### Matching a change in volume per atom within point defects in crystals that contain molybdenum

We search 11 point defects in crystals that contain molybdenum for a change in volume per atom of -0.870 % within 0.100 %, running PBE+D3(BJ) in the unnamed plane-wave code for one candidate after another.

The distance to the site's neighbours of each candidate is known from earlier calculations:

| candidate | crystal structure | defect | mean distance to neighbours (Å) |
|---|---|---|---|
| W3MoS8 | Imm2 | Re-doped, cell of 24 atoms | 2.3948 |
| ReMoSe2S2 | Cm | N-doped, cell of 24 atoms | 2.0149 |
| WMoTe4 | P2_1/m | Bi-doped, cell of 24 atoms | 2.8564 |
| MoSe2 | P6_3/mmc | Bi-doped, cell of 24 atoms | 2.8636 |
| TaW2MoS8 | Pmm2 | V-doped, cell of 48 atoms | 2.3593 |
| WMo3Se6S2 | Cm | Bi-doped, cell of 24 atoms | 2.7147 |
| Nb2WMoS8 | Pmm2 | Ga-doped, cell of 48 atoms | 2.4922 |
| MoSeS | P6_3mc | Nb-doped, cell of 24 atoms | 2.4951 |
| ZrMoS4 | P-6m2 | P-doped, −1.6% biaxial strain in the (0001) plane, cell of 24 atoms | 2.5934 |
| Mo3TeSeS4 | Cm | P-doped, cell of 45 atoms | 2.4117 |
| Mo4TeSe4S3 | Cm | Br-doped, cell of 24 atoms | 2.6039 |

Earlier results for point defects in crystals that contain molybdenum show that those with a larger distance to the site's neighbours mostly have a larger change in volume per atom. This guides the choice of the next candidate.

Starting with Bi-doped WMo3Se6S2, we obtain a change in volume per atom of 5.167 %. That is too high, so a crystal with a smaller distance to the site's neighbours comes next: N-doped ReMoSe2S2, with a distance to the site's neighbours of 2.0149 Å. It gives -1.028 %. Below the target, so the search turns to a larger distance to the site's neighbours. V-doped TaW2MoS8, at 2.3593 Å, yields -0.318 %. Status: no hit. The results collected so far and the search rule narrow the distance to the site's neighbours of the wanted crystal to between 2.0149 Å and 2.3593 Å. None of the candidates not yet run lies inside this window. The closest value was -1.028 %, for N-doped ReMoSe2S2.